## Screening of crystals that contain tin for a target formation energy

This section searches 10 crystals that contain tin for one with a formation energy of -0.232 eV/atom to within 0.020 eV/atom, calculating the formation energy of each candidate in turn with PET-OMat-S in UPET 0.3.1. Earlier calculations give the following values of the mean nearest-neighbour distance for the candidates.

```
candidate     structure  mean nearest-neighbour distance (Å)
MgSnN2            P-4m2                                2.103
PtSn2          fluorite                                2.835
CdAg2SnSe4         Ama2                                2.610
HfSnC2             P3m1                                2.186
Ge7Sn5               C2                                2.627
Si2Sn3C3           P3m1                                2.080
SiGe4Sn            P3m1                                2.493
GeSnSb2Te4Se         Cm                                2.845
Si6GeSn              P1                                2.401
HgSnPb4S6         P-3m1                                2.932
```

Among crystals that contain tin, a larger mean nearest-neighbour distance mostly goes with a lower formation energy, according to earlier results. The choice of the next candidate follows this trend. The search begins with HfSnC2, for which the calculated formation energy is 0.183 eV/atom. Since the result exceeds the target, the search turns to CdAg2SnSe4, whose mean nearest-neighbour distance is larger, at 2.610 Å. Its result is -0.283 eV/atom. The value is below the target. The next candidate, SiGe4Sn, has a smaller mean nearest-neighbour distance (2.493 Å) and gives 0.060 eV/atom. The closest result was that of CdAg2SnSe4, -0.283 eV/atom. By the computed values and the search rule, the wanted mean nearest-neighbour distance lies between 2.493 Å and 2.610 Å. The list of untried candidates contains none in this range, and the search ends here without a match.